### The minimum direct gap of crystals of three elements: a targeted search

The target is a minimum direct gap of 4.082 eV, within 0.200 eV, among 12 crystals of three elements. The minimum direct gap is obtained for one candidate at a time from LDA calculations in GPAW. Prior to these calculations, all structures were relaxed with PBEsol. Prior to the search, the mean atomic mass of each candidate is known. These values are given below.

| candidate | structure | mean atomic mass (u) |
|---|---|---|
| ZnHgS2 | P6_3mc | 82.5 |
| Li3VO4 | Pmn2_1 | 17.0 |
| Si2GeN4 | Cc | 26.4 |
| ZnHgS2 | R3m | 82.5 |
| ZrSi3O8 | P3 | 25.3 |
| SiGe3O8 | C2/m | 31.2 |
| ZnSn5O6 | Cm | 62.9 |
| Zr3HfO8 | Pm | 48.3 |
| LaNbO4 | I4_1/a | 49.3 |
| InAlN2 | R3m | 42.5 |
| Zn2HgTe3 | P3m1 | 119.0 |
| RbNaO | P4/nmm | 41.5 |

Among crystals of three elements, a higher mean atomic mass has mostly gone with a smaller minimum direct gap in earlier results, and the search makes use of this.

The search begins with Si2GeN4, which gives 3.528 eV.

This is too low, so a crystal with a lower mean atomic mass is taken next: Li3VO4, whose mean atomic mass is 17.0 u. It gives 4.053 eV.

This crystal is the one looked for, and no further candidates need to be examined.